Goal: a band gap of 2.226 eV for GaAlAs2 (P3m1), within 0.040 eV, by adjusting the thickness of a film with (11-20) faces. Calculations: r2SCAN, GPAW. Runs are possible at 4, 8, 12 and 16 Å and at no other settings.

I began with 8 Å and got 1.821 eV.
Since the result is too low and I could not yet tell which way to move, I tried 4 Å: 2.225 eV.
This lies within the tolerance, which ends the search after two runs.